We look for the biaxial strain in the (001) plane that brings the band gap of Na2S (antifluorite) to 4.09 eV (tolerance 0.01 eV), calculating with G0W0@PBE in ABINIT. Before the calculations, each structure was relaxed with PBE. Only a fixed set of settings can be run here: -0.5, 0, +0.5 and +1 %.

At 0 %, the result is 4.17 eV. The value is above the target. To see which way the setting acts, we try +1 % and get 4.09 eV. Good enough. The search is finished.